This entry finds the biaxial strain in the (001) plane at which the density of Ti7NiSi8 (Pm) reaches 4.55 g/cm³, within 0.01 g/cm³. Calculations with PBEsol in GPAW supply each value. Runs are possible at -2.25, -1.5, -0.75 and 0 % only.

The search begins at −1.5 %, which yields 4.59 g/cm³.

The current value is too high. It is known that stretching a crystal usually lowers its density. This points the search to −0.75 %, and the run there gives 4.55 g/cm³.

The value falls within the tolerance of the target, which ends the search.